We wish to know the biaxial strain in the (001) plane at which the volume per atom of Si2Sn (I-4m2) comes to 25.073 Å³, give or take 0.030 Å³. Calculations with GFN1-xTB, carried out in tblite, will settle the question. Runs are available at -2.25, -1.5, -0.75 and 0 % only, so the answer must be sought among these settings.

At -2.25 % the calculation gives 24.632 Å³. It is known that stretching a crystal usually gives it more volume. With the present result too low, that points us towards -1.5 %, and the calculation there gives 24.806 Å³. Drawing a straight line through the two most recent results, we expect the target near -0.35 %. We therefore run at 0 %, the closest setting to hand, and obtain 25.145 Å³. With the target bracketed by -1.5 % and 0 %, the next trial is at -0.75 %, which returns 24.978 Å³. The search therefore ends without a setting that satisfies the tolerance. Settings -0.75 % and 0 % are neighbours and their results bracket 25.073 Å³, yet both miss it by too much. The best we can offer is 0 %, with 25.145 Å³, and a linear estimate puts the target at about -0.32 %.